At which share of Na replaced by Cs does the shear modulus of NaCl (rock salt) come to 8.5 GPa, within 0.4 GPa? We answered this with PBEsol calculations in VASP. Only 0, 25, 50, 75 and 100 % are available as settings for the runs.

A first calculation at 0 % yields 15.6 GPa. The result of the first run was too high. That run used a setting at the end of the range, so only one side was left to search. With 25 %, the value was 9.8 GPa. The value moved toward the target but did not reach it. The next run, at 75 %, gives 7.2 GPa. The linear estimate is 50 %. The nearest setting we can use is 50 %. It gives 8.2 GPa. This lies within the tolerance, which ends the search after four runs.